At which biaxial strain in the (100) plane does the mean nearest-neighbour distance of GaAlAs2 (Cm) come to 2.4706 Å, within 0.0010 Å? I answered this with calculations using PBEsol in GPAW 26.7.0. Only -1.6, -0.8, 0, +0.8 and +1.6 % can be used as settings.

I started at 0 %, which gives 2.4582 Å. At this point the result was too low. It is known that stretching a crystal usually moves its atoms apart, so the next run used +0.8 % and gave 2.4704 Å. The value is within the tolerance, so the search was complete after two runs.